### Using biaxial strain in the (0001) plane to adjust the minimum optical phonon frequency of SrZrN2 (R-3m)

Calculations with LDA in GPAW are used to answer one question: at which biaxial strain in the (0001) plane does SrZrN2 (R-3m) reach a minimum optical phonon frequency of 119 cm⁻¹, within 1 cm⁻¹? Not every setting can be computed. The runs are limited to -2.4, -1.6, -0.8 and 0 %.

A first calculation at 0 % gives 105 cm⁻¹.

The opening run, at one extreme of the settings, fell short of the target. Because of this, only settings on one side are left. We try −1.6 % next and obtain 122 cm⁻¹.

One side of the target is covered by −1.6 %, the other by 0 %. The next run, at −0.8 %, sits between them and gives 115 cm⁻¹.

We have now tried −1.6 % and −0.8 %, which sit next to each other among the settings. Their results lie on either side of 119 cm⁻¹, but neither is close enough. The best we can report is −1.6 %, with 122 cm⁻¹. A straight line between the two points meets the target at roughly −1.26 %.